This section seeks the strain along [111] under uniaxial stress that brings the magnetocrystalline anisotropy per volume of AlFe3 (Fm-3m) to -0.52 MJ/m³ within 0.03 MJ/m³, using a series of PBEsol calculations in VASP 6.6.1. The set of settings at which calculations were possible is limited to -3.6, -2.4, -1.2 and 0 %.

Calculated at 0 %, the value is 0.00 MJ/m³. A value that is too high at an extreme setting leaves only one direction open. Accordingly, -2.4 % was examined next, and it gave -0.40 MJ/m³. A linear estimate from the last two runs places the target near -3.1 %. The closest setting that can be used is -3.6 %, and there the value is -0.52 MJ/m³. Since this agrees with the target of -0.52 MJ/m³ to within the tolerance, the search concludes after three runs.

A summary of all runs, in the sequence in which they were made, is provided below.

| strain (%) | magnetic anisotropy per volume, positive for an easy axis (MJ/m³) |
|---|---|
| 0 | 0.00 |
| -2.4 | -0.40 |
| -3.6 | -0.52 |